The volume per atom of OsGe (P2_13) is calculated at several values of biaxial strain in the (111) plane with PBEsol in the unnamed code, until it reaches 14.40 Å³ to within 0.02 Å³. Calculations are available only at -0.8, 0, +0.8 and +1.6 %.

At 0 %, the first calculation gives 14.55 Å³. At this stage the result is too high. It is known that stretching a crystal usually gives it more volume, so the search moved to -0.8 %, which gave 14.39 Å³. The result is within the tolerance, and no further runs are needed.